The goal is the pressure at which MgZnSi2N4 (Pc) has a volume per atom of 10.210 Å³, to within 0.040 Å³. Each run uses PBEsol in the unnamed code. Runs are possible only at 0, 5, 10 and 20 GPa.

At 0 GPa, the result is 10.450 Å³. Current value: too high. Because pressure lowers the volume per atom, we move to 5 GPa. Result: 10.195 Å³. This is within the tolerance. The search ends.